Using PBE in CP2K, we searched for the biaxial strain in its plane at which ZrPtSn2Se8 (single layer) has an electron affinity of 5.60 eV, within 0.01 eV. The crystal structures had been relaxed beforehand with PBEsol. Only 0, +0.75, +1.5 and +2.25 % are available as settings for the runs.

The first run, at 0 %, gives 5.50 eV.
Since the first run used an extreme setting and came out too low, the search could only continue in one direction. +1.5 % was next and gave 5.60 eV.
This lies within the tolerance, which ends the search after two runs.